**Targeting a prescribed maximum zone-centre phonon frequency without LO shift of WMoSe2S2 (P-6m2) via the biaxial strain in the (0001) plane**

Objective: the biaxial strain in the (0001) plane at which WMoSe2S2 (P-6m2) has a maximum zone-centre phonon frequency without LO shift of 425.05 cm⁻¹, to within 2.00 cm⁻¹. Method: MACE-MPA-0+D3(BJ) as implemented in MACE. Calculations are available only at the following settings: 0, +1.2, +2.4 and +3.6 %.

The search starts at 0 %, giving 466.94 cm⁻¹. An extreme setting was tried first. Its result was too high, which leaves only the settings on one side of it. Of these, +2.4 % is run next and gives 439.87 cm⁻¹. A linear fit to the two most recent results places the target near +3.7 %. At +3.6 %, the nearest setting available, the result is 424.93 cm⁻¹. This meets the target of 425.05 cm⁻¹ within tolerance, and the search stops.